At which pressure does the lattice parameter c of Hg2BrN (R3m) reach 21.090 Å, to within 0.080 Å? We answer this with PBE+D4 calculations in CP2K 2026.2. We can run the calculations at 0, 2, 4 and 8 GPa, and at no other settings.

Starting at 0 GPa, we get 22.056 Å. The current result is too high. We know that pressure usually shortens the lattice parameters, so we move to 2 GPa, and the value there is 21.622 Å.

From the last two runs, a linear estimate places the target at about 4.5 GPa. At 4 GPa, the nearest available setting, we obtain 21.340 Å. The step helped but did not go far enough. At 8 GPa, further along, the result is 20.935 Å. Neither 4 GPa nor 8 GPa gives a result within the tolerance, although the target of 21.090 Å lies between them and no setting lies between the two. Of these, 8 GPa is closest, with 20.935 Å. Drawing a straight line between the two results, the target would be reached at about 6.5 GPa.